We want the share of Zr replaced by Hf that brings the formation energy of ZrPbS3 (Pnma) to -1.294 eV/atom, with a tolerance of 0.001 eV/atom. To find it, we run calculations with PET-OMAD-S+D3(BJ) in UPET at several settings. Keep in mind that results can be obtained for 0, 25, 50, 75 and 100 % only, so those are the settings we can check.

The first run, at 0 %, gives -1.281 eV/atom. We began at one end of the range and got a value above the target. The search can only continue in one direction now. Trying 25 % gives -1.285 eV/atom. A straight line through the last two runs reaches the target at about 81 %. The nearest available setting is 75 %, and it gives -1.294 eV/atom. That is within the tolerance of the target, so no further runs are needed.